Using PBEsol in VASP, we look for the biaxial strain in the (0001) plane at which ZnCoAsBr (R3m) has a density of 6.163 g/cm³, give or take 0.020 g/cm³. Calculations are only available at the following settings: -2.4, -1.2, 0, +1.2 and +2.4 %.

The starting point is 0 %, with a result of 5.936 g/cm³. The value so far is too low. Since stretching a crystal usually lowers its density, the next setting to try is −1.2 %, which gave 6.038 g/cm³.

From a straight line through the two latest points, the target should lie near −2.7 %. At −2.4 %, the nearest available setting, we get 6.150 g/cm³. We have our answer: −2.4 %, with a result of 6.150 g/cm³. That took three runs.